Finding a crystal with a given maximum zone-centre phonon frequency without LO shift among crystals that contain nickel

Of 15 crystals that contain nickel, which reaches a maximum zone-centre phonon frequency without LO shift of 210.32 cm⁻¹ (tolerance 8.00 cm⁻¹)? Each candidate is calculated in turn with PET-OMat-S in UPET 0.3.1. Candidates and their mean nearest-neighbour distance from prior calculations:

| candidate | structure | mean nearest-neighbour distance (Å) |
|---|---|---|
| TaNiSiGe | Pmn2_1 | 2.4287 |
| Ni2SiGe | Cm | 2.3223 |
| NiIrRu2 | P-6m2 | 2.5993 |
| Fe3Ni5PdPt3 | Pm | 2.5342 |
| MnFe2Ni5Pt4 | Pmm2 | 2.5661 |
| NiPt2RuGe4 | Pm | 2.4763 |
| Co3Ni3Sn4S4 | Cm | 2.3132 |
| Hf2NiCu | Amm2 | 2.6502 |
| Ni2Pd2PtSi3 | Pm | 2.3408 |
| FeNiGe2 | Pmc2_1 | 2.3530 |
| Co3Ni2W2 | I4mm | 2.5125 |
| Al3FeNi3Cu | P4mm | 2.4643 |
| CoNiC4 | R-3m | 1.9785 |
| Fe4CoNi2Pt | P4mm | 2.4873 |
| LaNiBi | half-Heusler | 2.9161 |

Earlier results for crystals that contain nickel show that a larger mean nearest-neighbour distance mostly goes with a lower maximum zone-centre phonon frequency without LO shift. This guides the choice of the next candidate.

The first candidate, NiPt2RuGe4, gives 260.68 cm⁻¹. A larger mean nearest-neighbour distance should lower the result. Candidate MnFe2Ni5Pt4 (2.5661 Å) gives 261.86 cm⁻¹. The value for MnFe2Ni5Pt4 went the wrong way. The mean nearest-neighbour distance is evidently not the only factor. Since the value is above the target, Hf2NiCu follows, with its larger mean nearest-neighbour distance of 2.6502 Å. It gives 213.33 cm⁻¹. This crystal meets the target within tolerance, found after three runs. End of search.